# Finding the share of Ga replaced by In at which AgGaS2 (I-42d) reaches a target lattice parameter a

Question: at which share of Ga replaced by In does the lattice parameter a of AgGaS2 (I-42d) reach 5.653 Å, within 0.002 Å? Calculations with PBEsol in the unnamed code answer it. Runs are possible only at 0, 6.25, 10 and 25 %.

The first try uses 6.25 % and yields 5.661 Å. The value is too high. To learn which way it moves, we run at 25 % as well and obtain 5.687 Å. A straight line through the last two results puts the target at roughly 0.5 %. At 0 %, the nearest setting available, the value is 5.652 Å. The value falls within the tolerance. No further run is needed.